For Zn2SeS (P-4m2), the biaxial strain in the (001) plane giving a minimum direct gap of 1.464 eV, within 0.005 eV, is located through PBEsol calculations in GPAW. Only the following settings are available for runs: -1, 0, +1 and +2 %.

The search begins at 0 %, with a result of 1.560 eV.

This is too high, and one run does not show which direction lowers it. A second run at +2 % gives 1.462 eV.

With this result inside the tolerance, the search ends. It took two runs.

An interpolation between runs puts the exact value of 1.464 eV near +1.96 %.